Target band gap among crystals that contain bismuth

We search 12 crystals that contain bismuth for a band gap of 0.6 eV within 0.1 eV. The band gap of each candidate is calculated separately with PBE in Quantum ESPRESSO 7.5. The structures were not relaxed with the method used here but with PBE+D3(BJ). The mean atomic mass of each candidate is already known and is listed below.

```
candidate                  mean atomic mass (u)
YBiTe3 (R3m)                                136
Bi5SbTe6 (P3m1)                             161
AlBiO3 (R3c)                                 57
AlBiO3 (R3m)                                 57
TaBiH2S6 (R3)                                58
Bi2TeSe2 (R-3m)                             141
AlBiO3 (cubic perovskite)                    57
Bi4TeS5 (C2/m)                              112
Bi2SbAsS4I4 (Pm)                            104
Bi3Te2Se (P-3m1)                            160
NbBi2SbI2 (P-6m2)                           148
BiSbS2I2 (Pmc2_1)                           108
```

Among crystals that contain bismuth, a higher mean atomic mass mostly goes with a smaller band gap. This is known from earlier results. We use it to choose the next candidate.

For Bi2SbAsS4I4, the first candidate, the band gap is 1.3 eV.

The result is above the target. A higher mean atomic mass is chosen next: YBiTe3, with 136 u, which gives 0.8 eV.

A linear estimate from the last two results places the target near a mean atomic mass of 149 u. The closest remaining candidate is NbBi2SbI2, at 148 u, which gives 0.0 eV.

A straight line through the last two results puts the target at a mean atomic mass of about 139 u. Of the remaining candidates, Bi2TeSe2 comes nearest, with 141 u. It gives 0.5 eV.

The result agrees with the target of 0.6 eV within the tolerance. This crystal is the one looked for.